### Picking a crystal with a set band gap from crystals of space group I4_1/amd that contain selenium

Among 8 crystals of space group I4_1/amd that contain selenium, which one reaches a band gap of 1.3 eV, within 0.1 eV? Candidates are calculated one by one with r2SCAN in GPAW 26.7.0.

Based on earlier calculations, the candidates have the following formation energy:

```
candidate,formation energy (eV/atom)
HfSiSe4,-0.843
LuVSe4,-1.118
YVSe4,-1.209
LiScSe2,-1.805
ZrSe2,-1.443
InCuSe2,-0.358
LiSbSe2,-0.706
TiSe2,-1.102
```

The choice is guided by a trend seen in earlier results for crystals of space group I4_1/amd that contain selenium: a higher formation energy mostly goes with a smaller band gap.

1. The first candidate is HfSiSe4, and its band gap comes out as 1.1 eV.
2. Too low. Moving to a lower formation energy, the next candidate is TiSe2 at -1.102 eV/atom, giving 0.0 eV.
3. That moved away from the target for TiSe2, so the rule based on formation energy clearly has limits. To bring the value up, ZrSe2 is next, as its formation energy is lower (-1.443 eV/atom). The result is 0.2 eV.
4. The value falls short, so the choice falls on LiScSe2, which has a lower formation energy of -1.805 eV/atom. It gives 1.3 eV.

So LiScSe2 does it, giving 1.3 eV, after four runs.